The strain along the line at right angles to a shortest lattice vector under uniaxial stress is sought at which BiSb3Te3Se3 (single layer) has a mean nearest-neighbour distance of 2.9146 Å, within 0.0002 Å, using calculations with PBE+D3(BJ) in SIESTA 5.4.2. Runs could be performed at 0, +1, +2 and +3 % and at no other settings.

The search starts at 0 %, which gives 2.9070 Å. The value so far is too low. Since stretching a crystal usually moves its atoms apart, the next setting is +2 %, which gives 2.9139 Å.

The direction was right but the step too small, so +3 % is tried next, giving 2.9151 Å. The target of 2.9146 Å lies between the results for the neighbouring settings +2 % and +3 %, yet neither comes within the tolerance. The closer is +3 %, with 2.9151 Å, and a straight line between the two results reaches the target at about +2.6 %.